This page tracks a search through 17 crystals that contain mercury for a mean nearest-neighbour distance of 2.44 Å within 0.03 Å, with each candidate calculated separately in UPET 0.3.1 at the PET-OMAD-S level. Below, each candidate is shown with its mean atomic mass, known beforehand.

| candidate | mean atomic mass (u) |
|---|---|
| Hg3Sb2 (Pn-3m) | 169 |
| Cu2HgSiS4 (I-42m) | 61 |
| HgBiS2 (P3m1) | 118 |
| Cd4Hg4Te3Se4S (R3m) | 124 |
| ZnHg2SeS2 (P1) | 102 |
| Na2HgSI (P4/mmm) | 81 |
| HgPb3Se4 (R3m) | 142 |
| Zn2HgSe2S (I-4m2) | 87 |
| Na2HgCl3 (P-3m1) | 59 |
| Mg2HgC3N6 (C2/m) | 31 |
| HgZnTe2 (R3m) | 130 |
| Hf2HgN2 (P4mm) | 117 |
| Hg5Te3S2 (I4/mmm) | 145 |
| ZnHg5Te6 (P1) | 153 |
| Li2HgSiSe4 (I-42m) | 70 |
| HgZnTe2 (R-3m) | 130 |
| CdHgSeS (Ima2) | 106 |

To pick candidates, we rely on what earlier results for crystals that contain mercury show: those with a higher mean atomic mass mostly also have a larger mean nearest-neighbour distance. Starting with HgBiS2, the mean nearest-neighbour distance is 2.58 Å. Because the result is too high, we choose ZnHg2SeS2 next, whose mean atomic mass of 102 u is lower. Its value is 2.41 Å. That matches the target of 2.44 Å closely enough, and this crystal is the one the search was after.